**Searching sheets that contain sulfur for a crystal with the wanted ionisation energy**

Which of 12 sheets that contain sulfur has an ionisation energy of 5.884 eV, to within 0.060 eV? I answer it with r2SCAN+D4 in VASP 6.6.1, one candidate after another. The structures come from an earlier relaxation with PBE+D3(BJ), not with the method used here.

Here is the band gap for each candidate, as known from earlier calculations.

```
candidate,form,band gap (eV)
Bi4Se5S,2 layers,0.750
MgAl2S4,2 layers,2.528
Bi2Te2S,3 layers,0.614
In3TeSeS,2 layers,1.371
InS,single layer,2.335
GaS,4 layers,2.022
Bi2S3,single layer,1.456
Bi4Te3S3,2 layers,0.298
Ga2SeS,4 layers,1.834
Sb2S3,3 layers,0.544
SI2O6,2 layers,2.302
Al2SeS,"parallel, Se over Al",2.053
```

Earlier results for sheets that contain sulfur show that those with a larger band gap mostly have a higher ionisation energy, and I use that to guide the choice.

1. The first candidate is Al2SeS, with an ionisation energy of 6.050 eV.
2. The value is too high. Next is Ga2SeS, with a smaller band gap of 1.834 eV, and it gives 5.600 eV.
3. Going by a straight line through the last two results, the target lies near a band gap of 1.972 eV. The closest remaining candidate is GaS, at 2.022 eV, which gives 5.922 eV.

That is within the tolerance, so this is the crystal the search was for.